For Os (hcp), the question is which pressure gives a volume per atom of 13.68 Å³ within 0.01 Å³. It is answered with PBEsol calculations, run in SIESTA. Calculations can be run only at the settings 0, 2.5, 5 and 7.5 GPa, so the answer has to be taken from among these values.

The result of the first run, at 0 GPa, is 13.91 Å³. Here the value is too high, and pressure lowers the volume per atom. This points to 5 GPa as the next setting, which yields 13.76 Å³. Following a straight line through the last two runs, the target lies near 7.7 GPa. The next run uses 7.5 GPa, the nearest setting, and gives 13.68 Å³. Since this falls within the tolerance, the search is complete after three runs.